# Target band gap among crystals of space group R3

This page records a search among 11 crystals of space group R3 for a band gap of 2.688 eV, within 0.100 eV. Each candidate is calculated in turn with LDA in ABINIT.

Values of formation energy, known for each candidate from previous calculations, are summarised in the following table.

| candidate | formation energy (eV/atom) |
|---|---|
| NaLiTaVO6 | -2.777 |
| AlIn3O6 | -2.235 |
| GaIn2BiO6 | -1.790 |
| MgZnGe2O6 | -2.212 |
| MgHf2ZnO6 | -3.267 |
| ScAl2InO6 | -3.145 |
| Na2TaVO6 | -2.752 |
| Mg2SiGeO6 | -2.827 |
| Li2TaVO6 | -2.836 |
| YSc2InO6 | -3.386 |
| Li2TaNbO6 | -2.994 |

Among crystals of space group R3, a higher formation energy has mostly been found together with a smaller band gap in earlier results. The choice of the next candidate was guided by this.

1. The first candidate is YSc2InO6, for which 3.770 eV is obtained.
2. With the result above the target, Li2TaNbO6 is calculated next, as its formation energy of -2.994 eV/atom is higher. This yields 3.514 eV.
3. Since the value is too high, a higher formation energy is looked for. Na2TaVO6 (-2.752 eV/atom) is chosen and gives 1.850 eV.
4. Following a straight line through the last two results, a formation energy of about -2.874 eV/atom should fit. Li2TaVO6, with -2.836 eV/atom, is the nearest remaining and gives 2.413 eV.

Search outcome: no match. According to the guiding rule and the values computed so far, the wanted crystal should have a formation energy in the range -2.994 eV/atom to -2.836 eV/atom. No candidate left untested falls within this range. The closest value, 2.413 eV, was given by Li2TaVO6.